Which pressure gives Sr2Hf2TeO5 (I422) a mean nearest-neighbour distance of 2.315 Å, within 0.002 Å? Each run is a PET-MAD-S 1.6 calculation in UPET. Calculations can be done at 0, 2, 4 and 6 GPa only.

Starting at 6 GPa, the result is 2.310 Å.

The value so far is too low. Since pressure usually brings the atoms closer together, the next setting is 4 GPa, which gives 2.318 Å.

No setting meets the tolerance. The target of 2.315 Å lies between the results for 4 GPa and 6 GPa, two neighbouring settings, but neither is close enough. The closer one is 4 GPa, at 2.318 Å. A straight line between the two results reaches 2.315 Å at about 4.8 GPa.